For Nd2AlGaO6 (R-3) I look for the biaxial strain in the (0001) plane at which the density comes to 7.492 g/cm³, within 0.020 g/cm³, using PBEsol calculations in VASP 6.6.1. For this question I work with the settings -1.5, 0, +1.5 and +3 % only, because those are the ones at which a run can be done.

To start, I take 0 % and get 7.344 g/cm³. The current result is too low. I use the fact that stretching a crystal usually lowers its density, so -1.5 % is the natural next step. It gives 7.495 g/cm³. The result lies within the tolerance of the target, so I am done after two runs. Interpolated between the runs, the setting for exactly 7.492 g/cm³ comes to about -1.47 %.